Cd3TeSe2 (Cmc2_1): adjusting strain along [100] under uniaxial stress to reach a chosen mean nearest-neighbour distance

Using r2SCAN in the unnamed plane-wave code, we look for the strain along [100] under uniaxial stress at which the mean nearest-neighbour distance of Cd3TeSe2 (Cmc2_1) comes to 2.679 Å, with a tolerance of 0.001 Å. The calculations are possible at -3.6, -2.4, -1.2 and 0 % and at no other setting.

The first run, at 0 %, gives 2.690 Å.

So far the result is too high. We know that stretching a crystal usually moves its atoms apart. This points to -1.2 %, which yields 2.684 Å.

The last two runs suggest, by a straight line, that the target lies at about -2.2 %. We therefore run at -2.4 %, the closest available choice, and get 2.679 Å.

This lies within the tolerance of the target, so the search ends after three runs.